Calculations with GFN1-xTB, run in tblite 0.8.0, are used to locate the pressure at which the lattice parameter a of GeSnC14 (P-4m2) comes to 5.4502 Å, with a tolerance of 0.0040 Å. Calculations are available at 0, 4, 8 and 16 GPa and at no other settings.

Starting at 0 GPa gives a value of 5.4859 Å.
The value so far is too high. Since pressure usually shortens the lattice parameters, the next setting is 4 GPa, which gives 5.4667 Å.
A linear estimate from the last two results puts the target near 7.4 GPa. The closest setting that can be used is 8 GPa, where the result is 5.4482 Å.
The target of 5.4502 Å is thereby met within the tolerance, after three runs in all.